# Finding the biaxial strain in the (100) plane that gives Sn4PbTe5 (I4/mmm) a wanted mean nearest-neighbour distance

At what biaxial strain in the (100) plane does Sn4PbTe5 (I4/mmm) have a mean nearest-neighbour distance of 3.214 Å, to within 0.002 Å? I find out with calculations in VASP 6.6.1, using r2SCAN. Calculations can be done at 0, +1, +2 and +3 % and at no other settings.

Beginning with 0 %, I get 3.176 Å.
With the value too low at this point, I use the fact that stretching a crystal usually moves its atoms apart. Accordingly I run +2 % next, which gives 3.214 Å.
With this value inside the tolerance, the search is complete after two runs.